We now seek, among 9 niobium vacancies in crystals that contain carbon, a crystal with a defect formation energy of 6.000 eV, allowing 0.100 eV. The defect formation energy is obtained with MACE-MPA-0 in MACE for one candidate after another.

Earlier calculations give the maximum shift of a host atom of every candidate. These values are collected in the following table.

\begin{tabular}{lrrr}
\hline
candidate & crystal structure & defect & max. shift of a host atom (Å) \\
\hline
Nb2GaC & P6\_3/mmc & Nb vacancy, cell of 31 atoms & 0.077 \\
Nb2CO & Imm2 & Nb vacancy (next to 4 C and 2 O), cell of 35 atoms & 0.164 \\
Ta2NbC3 & Immm & Nb vacancy, cell of 29 atoms & 0.073 \\
Nb2CS & P6\_3/mmc & Nb vacancy, cell of 31 atoms & 0.108 \\
NbVC2 & P-6m2 & Nb vacancy, cell of 35 atoms & 0.234 \\
HfNbC2 & R-3m & Nb vacancy, cell of 27 atoms & 0.101 \\
NbC & I4/mmm & Nb vacancy, −0.8\% biaxial strain in the (001) plane, cell of 31 atoms & 0.051 \\
TiNbCN & R3m & Nb vacancy, cell of 27 atoms & 0.137 \\
TiNbC2 & R-3m & Nb vacancy, cell of 27 atoms & 0.065 \\
\hline
\end{tabular}

Among niobium vacancies in crystals that contain carbon, a larger maximum shift of a host atom has mostly gone together with a lower defect formation energy in earlier results, and the search makes use of this. For the Nb vacancy in Nb2CO, the first candidate, the calculation gives a defect formation energy of 1.654 eV. The result lies below the target. We therefore turn to a crystal with a smaller maximum shift of a host atom, namely the Nb vacancy in TiNbC2 (0.065 Å), and obtain 5.963 eV. This crystal satisfies the search, which ends here after two runs.